The task: among 12 crystals that contain indium, find a crystal with a formation energy of −0.35 eV/atom, within 0.07 eV/atom. SevenNet with SevenNet-l3i5 calculates one candidate after another. The table below lists the volume per atom of every candidate, taken from earlier calculations.

| candidate | structure | volume per atom (Å³) |
|---|---|---|
| GaIn3N4 | P3m1 | 15.0 |
| Ba2In2O5 | Ima2 | 17.7 |
| NbIn | R-3m | 20.5 |
| YSc2In2N5 | P-1 | 12.9 |
| In2PN | P-4m2 | 20.4 |
| GaInSb2 | R-3m | 26.8 |
| Li3Mg2In2Ni | P-4m2 | 17.5 |
| In5AsN4 | Imm2 | 18.2 |
| Ga3InN4 | P3m1 | 12.8 |
| Al2In4Sb3N3 | Cm | 21.7 |
| In2PN | R3m | 20.5 |
| AlInCu2O4 | P-3m1 | 12.1 |

Among crystals that contain indium, a larger volume per atom mostly goes with a higher formation energy, as earlier results show. The search uses this to choose its candidates. The search starts with GaIn3N4, whose formation energy comes out as −0.04 eV/atom. Too high, so we pick a crystal with a smaller volume per atom, namely Ga3InN4 at 12.8 Å³. It yields −0.31 eV/atom. With −0.31 eV/atom, Ga3InN4 meets the target of −0.35 eV/atom, and the search ends after two runs.